## NbNiSi2Ge2 (C2): adjusting pressure to reach a given lattice parameter a

At what pressure does NbNiSi2Ge2 (C2) have a lattice parameter a of 4.59 Å, to within 0.01 Å? I find out with calculations in VASP, using PBEsol. Only the settings 0, 5, 10 and 20 GPa are open to calculation.

I start at 0 GPa and obtain 4.64 Å. I next try 10 GPa, because the current value is too high and pressure usually shortens the lattice parameters. The run gives 4.59 Å. This meets the target of 4.59 Å within the tolerance, so no further run is needed.